Which of 9 crystals of space group I4mm reaches a degree of spin polarisation near the Fermi level of 36 %, within 3 %? PBE calculations in CP2K 2026.2 test one candidate at a time.

The mean atomic mass of each candidate is already known:

```
candidate,mean atomic mass (u)
Mn2Ag3Pd3,94.1
NaLaVO4,39.5
NaYVO4,32.4
FeCoPt,103.3
KLaMoO4,48.3
KLaCrO4,42.0
NaLuVO4,44.7
HfTiCrN3,53.4
RuWO5,52.1
```

Among crystals of space group I4mm, those whose mean atomic mass is higher have mostly shown a lower degree of spin polarisation near the Fermi level in earlier results. The search uses this as a guide.

The first candidate, RuWO5, gives 22 %. Since the result falls short of the target, the next candidate is chosen with a lower mean atomic mass. This is KLaCrO4, with a mean atomic mass of 42.0 u, and its calculation yields 100 %. Linear estimate: a mean atomic mass of about 50.3 u. Nearest remaining candidate KLaMoO4 (48.3 u), result 46 %. Search closed without a match. The results so far and the search rule place the wanted crystal at a mean atomic mass between 48.3 u and 52.1 u, but none of the untried candidates falls in that range. The closest result was that of KLaMoO4, at 46 %.